This search sought the strain along [001] under uniaxial stress giving AlCu (C2/m) a volume per atom of 13.570 Å³, within 0.020 Å³. All runs used LDA with VASP. Runs were possible only at 0, +1.5, +3 and +4.5 %.

The search started at 0 %, which gave 13.264 Å³.

The last value came out too low. As stretching a crystal usually gives it more volume, the appropriate side was clear, and +1.5 % produced 13.365 Å³.

A linear estimate from the last two runs put the target near +4.5 %. The run at +4.5 %, the closest setting available, gave 13.581 Å³.

That met the target of 13.570 Å³ within the tolerance, which closed the search.